Using PBEsol in Quantum ESPRESSO, the biaxial strain in the (0001) plane is varied until the mean nearest-neighbour distance of MoB2 (P6/mmm) lies within 0.0020 Å of 1.9229 Å. The available settings were limited to -3, -2, -1 and 0 %.

At 0 %, the first run yields 1.9584 Å.
So far the result is too high, and because stretching a crystal usually moves its atoms apart, the search moves to -1 %. There the calculation gives 1.9469 Å.
A straight line through the last two runs reaches the target at about -3.1 %. The nearest available setting is -3 %, which gives 1.9225 Å.
With this value inside the tolerance, the search stops after three runs.